We ask what shear strain between [010] and [001] brings the minimum direct gap of GaIn2P3 (Imm2) to 0.796 eV, allowing a deviation of 0.004 eV. The answer is sought through calculations with PBEsol in the unnamed code. At our disposal are runs at the settings 0, +2.25, +4.5 and +6.75 % and at no others, and it is within this set that the answer has to be found.

We begin at 0 %, where the calculation gives 0.807 eV. The search began at an end of the available settings, where the result proved too high. With every remaining option on the opposite side, the natural next step was +4.5 %, and it produced 0.706 eV. Since the target falls between the values found at 0 % and +4.5 %, we try +2.25 %, which lies between them, and obtain 0.796 eV. With this value inside the tolerance, the search comes to an end.